Identifying a crystal with a required longitudinal speed of sound among crystals of space group P2/m that contain carbon

The aim of this search is to identify, among 8 crystals of space group P2/m that contain carbon, one whose longitudinal speed of sound equals 6.93 km/s to within 0.10 km/s. Each candidate was calculated individually with MACE at the MACE-MPA-0 level.

For all candidates, the mean atomic mass is available beforehand, as listed below.

| candidate | mean atomic mass (u) |
|---|---|
| Ta2W2CN | 125.93 |
| HfTaC2 | 95.87 |
| CaIn2C2 | 58.75 |
| CaAl2C2 | 23.61 |
| TiTaNb2C4 | 57.83 |
| HfTiTa4Nb4C10 | 72.09 |
| TaVC2 | 63.98 |
| Zr4Hf4SiCN6 | 75.19 |

Earlier results for crystals of space group P2/m that contain carbon show that those with a higher mean atomic mass mostly have a lower longitudinal speed of sound, and this trend was used to guide the choice of candidates.

We began with CaAl2C2, obtaining a longitudinal speed of sound of 8.11 km/s.

The value lies above the target. The next candidate, TiTaNb2C4, has a higher mean atomic mass of 57.83 u and yields 8.25 km/s.

The result for TiTaNb2C4 moved away from the target, contrary to the rule of thumb, so the mean atomic mass is evidently not the only factor. Since the result is too high, a candidate with a higher mean atomic mass was selected, namely HfTaC2 (95.87 u), which gives 6.89 km/s.

This crystal meets the requirement, and no further candidates were examined.